Target: an elastic constant C13 of 43.48 GPa, within 2.00 GPa. The candidates are 10 crystals that contain copper. We run HSE06 calculations in VASP, one crystal after another.

The table below shows the mean nearest-neighbour distance for each candidate. These values come from earlier calculations.

```
candidate	structure	mean nearest-neighbour distance (Å)
Al2CuAgO4	P-6m2	1.9191
ScCuSe2	R-3m	2.3760
Y2CuAgO4	P-6m2	2.0260
Ga2CuAgO4	P-6m2	1.9573
AlCuSe2	I-42d	2.4112
AlCuTe2	I-42d	2.6139
GaCuSe2	I-42d	2.4305
CuScO2	R-3m	1.9083
ScCuS2	R-3m	2.2530
Sc2CuAgO4	P-6m2	1.9969
```

In earlier results for crystals that contain copper, candidates whose mean nearest-neighbour distance is larger mostly have an elastic constant C13 that is lower. We rely on this when choosing.

1. We start with CuScO2. The result is 97.38 GPa.
2. This is too high. So we pick a crystal with a larger mean nearest-neighbour distance: GaCuSe2, at 2.4305 Å. It gives 53.39 GPa.
3. Drawing a straight line through the last two results gives a mean nearest-neighbour distance of about 2.5481 Å. We pick AlCuTe2, whose mean nearest-neighbour distance of 2.6139 Å is closest. It gives 44.29 GPa.

This crystal meets the target of 43.48 GPa within the tolerance. We stop here, after three runs.